The question addressed is at which pressure the volume per atom of AlB3PN3 (Pmm2) reaches 10.7 Å³, within 0.1 Å³. This is answered by PBE+D3(BJ) calculations in VASP 6.6.1. The runs are limited to 0, 1.5, 3 and 4.5 GPa, and no other settings can be calculated.

A first run was made at 0 GPa, giving 11.5 Å³. It is known that pressure lowers the volume per atom. As the current value is too high, 1.5 GPa is chosen for the next run, and a value of 11.0 Å³ is obtained. Drawing a straight line through the last two results gives about 2.4 GPa for the target. At 3 GPa, the nearest setting available, 10.7 Å³ was found. This agrees with the target of 10.7 Å³ within the tolerance. The search is therefore completed, after three runs.